For ZrHf3N4 (C2/m), we search for the strain along [010] under uniaxial stress that brings the uniaxial stress to -11.429 GPa, within 1.000 GPa. Each run uses PBEsol in VASP. Only the settings -3, -1.5, +1.5 and +3 % are available for a run, and the search stays within them.

A first run at +1.5 % returns 5.407 GPa. So far the value is too high. We know that more stretching needs more tensile stress. This points to -3 % as the next setting, and it yields -11.445 GPa. This meets the target of -11.429 GPa within the tolerance, after two runs in total.